We want to know at what strain along [001] under uniaxial stress the volume per atom of NbVNi6 (C2/m) comes to 11.925 Å³, give or take 0.007 Å³. To find out, we run MACE-MPA-0 in MACE. The available settings are -2, -1, 0, +1 and +2 %. Nothing in between can be computed.

At +1 %, our first calculation gives 12.025 Å³. It helps to remember that stretching a crystal usually gives it more volume. Our value is too high, so −1 % is the next setting on the right side, and it gives 11.957 Å³.

Drawing a straight line through the last two results, the target lies near −1.9 %. The nearest available setting, −2 %, gives 11.925 Å³. The result lies within the tolerance, which completes the search.